Among 12 crystals that contain nitrogen, a crystal with a density of 6.28 g/cm³ within 0.30 g/cm³ is sought. The density is calculated for one candidate at a time, with PW91 in SIESTA 5.4.2. Each candidate is listed below with its known mean atomic mass.

| candidate | structure | mean atomic mass (u) |
|---|---|---|
| TaCrN2 | P-6 | 65.24 |
| Ga2InN3 | P3m1 | 49.38 |
| ScN | P6_3/mmc | 29.48 |
| AlGaInN3 | P3m1 | 42.26 |
| K10BrN3 | P-6m2 | 36.64 |
| TiVCN | R3m | 31.21 |
| TaVN2 | P-6 | 64.98 |
| YAl3N4 | Cmmm | 28.23 |
| Al2In3BN6 | P31m | 41.11 |
| NbMoN2 | P-6 | 54.22 |
| Al4Ga3As2N5 | R3m | 38.36 |
| MoN | NiAs type | 54.98 |

Among crystals that contain nitrogen, a higher mean atomic mass has mostly gone with a higher density in earlier results. The choice of candidate is guided by this. The search starts with TaCrN2, which gives 10.43 g/cm³. A lower mean atomic mass is sought because the last value is too high. The candidate AlGaInN3 (42.26 u) is taken and gives 5.45 g/cm³. The last two results, joined by a straight line, point to a mean atomic mass of about 46.09 u. The candidate Ga2InN3, with 49.38 u, lies closest and gives 6.13 g/cm³. The crystal sought is thereby found, and no further candidates are examined.